The target is a band gap of 0.37 eV for InSbTe3 (single layer), within 0.01 eV. The setting to vary is biaxial strain in its plane. Each run uses PBE in PySCF 2.15.1. Before these calculations, the structures were relaxed. The method for that step was PBEsol. The settings at which a calculation may be performed are restricted to 0, +0.8, +1.6 and +3.2 %.

The search begins at 0 %. There the value is 0.29 eV. An end setting was tried first, and the value was too low. The remaining settings all lie on one side of it. Next comes +1.6 %, which gives 0.38 eV. This result is within the tolerance. In total the search used two runs.